We want to find the biaxial strain in the (001) plane at which the mean nearest-neighbour distance of Cu2ZnSnS4 (I-4) comes to 2.3228 Å, to within 0.0010 Å, and use PBEsol calculations in the unnamed code for this purpose. Runs exist for 0, +1.2, +2.4 and +3.6 % and for no other settings, so the question has to be answered on this grid.

A first calculation at 0 % yields 2.3005 Å. Our current result is too low. We know from physics that stretching a crystal usually moves its atoms apart. This points to +1.2 % as the next setting, and the calculation gives 2.3075 Å.

A straight line through the last two runs reaches the target at about +3.8 %. The nearest setting available is +3.6 %, which gives 2.3225 Å. The result therefore meets the target of 2.3228 Å within the tolerance, and we end the search.